PBEsol calculations in the unnamed code are used to find the biaxial strain in the plane normal to [001] at which the pressure of YN (rock salt) equals 4.8 GPa to within 0.3 GPa. Runs are available at -3.07, -1.87, -1.64, -0.63 and -0.18 % and at no other settings.

The search opens with a run at -3.07 %, which gives 9.8 GPa. The value obtained so far is too high. Since stretching a crystal lowers the pressure in it, the next run uses -1.87 %, which gives 5.5 GPa. A straight line through the last two runs reaches the target at about -1.67 %. The nearest available setting is -1.64 %, which gives 4.8 GPa. That is within the tolerance, and the search stops here, after three runs in total.

The table below lists every run described above, in the order in which it was made.

| strain (%) | pressure (GPa) |
|---|---|
| -3.07 | 9.8 |
| -1.87 | 5.5 |
| -1.64 | 4.8 |